The question is which of 8 crystals of space group P-6m2 that contain selenium has a volume per atom of 27.456 Å³, within 0.600 Å³. We calculate the volume per atom one candidate at a time with r2SCAN in VASP.

Here is the known mean atomic mass for every candidate.

| candidate | mean atomic mass (u) |
|---|---|
| Cu2TeSe | 83.42 |
| La2Se2S | 93.56 |
| MgZnSe2 | 61.91 |
| Zn4As2Se | 70.05 |
| Zr4SeC2S | 62.49 |
| Ca3Te2Se | 75.73 |
| TaPbSe2 | 136.52 |
| Li6SeC | 16.58 |

For crystals of space group P-6m2 that contain selenium, earlier results point to a trend: the mean atomic mass and the volume per atom mostly rise together. So a higher mean atomic mass suggests a larger volume per atom, and we pick accordingly.

1. Our first run is on Ca3Te2Se, which gives 30.735 Å³.
2. Since the value is too high, we try MgZnSe2, which has a lower mean atomic mass of 61.91 u. Result: 23.512 Å³.
3. From the last two runs, a linear estimate suggests a mean atomic mass near 69.46 u. Zn4As2Se is closest among the rest at 70.05 u, and it comes out at 23.817 Å³.

Closing note on this search. The results so far, read together with the guiding rule, put the mean atomic mass of the wanted crystal between 70.05 u and 75.73 u. Among the candidates not yet tried, none has a mean atomic mass in that range. Nearest so far: 30.735 Å³, for Ca3Te2Se.